This section looks for the strain along [1-100] under uniaxial stress at which ScAlInN3 (P3m1) has a band gap of 1.273 eV. A deviation of 0.020 eV is allowed. The calculations use LDA in VASP. The set of possible settings is -4.5, -3, -1.5 and 0 %, and no others can be run.

The search begins at −3 %. Here the result is 1.416 eV. The first result is too high. It is not yet clear which way to go. To find out, a run at −1.5 % follows. It gives 1.534 eV. I drew a straight line through the last two results. It meets the target at about −4.8 %. The nearest setting is −4.5 %, which gives 1.279 eV. The result matches 1.273 eV within the tolerance. So the search stops after three runs.